## Volume per atom of NaCu4S4 (P-3m1) as a function of share of S replaced by O, and where it meets the target

For NaCu4S4 (P-3m1), the aim is to find the share of S replaced by O at which the volume per atom becomes 17.36 Å³, within 0.20 Å³. This was done with MACE-MPA-0, using MACE. Keep in mind that we can run it at 0, 25, 50, 75 and 100 %, and at no other setting.

The first run was at 25 %, with a result of 16.11 Å³. That is too low, and from one run alone it isn't clear which way to go, so the second run was at 50 %. It gave 14.40 Å³. Drawing a straight line through the last two results puts the target at roughly 7 %. The closest setting I could use was 0 %, and it gave 17.41 Å³. This result is close enough to 17.36 Å³, so no further runs are needed. The search took three runs in total.

Here are all the runs described above, in the order I made them.

```json
[
  {"share replaced (%)": 25, "volume per atom (Å³)": 16.11},
  {"share replaced (%)": 50, "volume per atom (Å³)": 14.40},
  {"share replaced (%)": 0, "volume per atom (Å³)": 17.41}
]
```